Take Pt3SnSe6S2 (single layer). Which strain along a shortest lattice vector under uniaxial stress gives it a band gap of 0.828 eV, to within 0.009 eV? We'll find out by running PBE in VASP. The choices are -1.6, -0.8, 0, +0.8 and +1.6 %. Those are the only settings we can run.

The first run is at 0 %, and it gives 0.922 eV.

That's too high. One run doesn't tell us which way to go. So we try +1.6 % next. It gives 1.004 eV.

Draw a straight line through the last two runs. It hits the target at about -1.83 %. The nearest setting we can use is -1.6 %. There we get 0.822 eV.

This one is within the tolerance. So we are finished. It took three runs.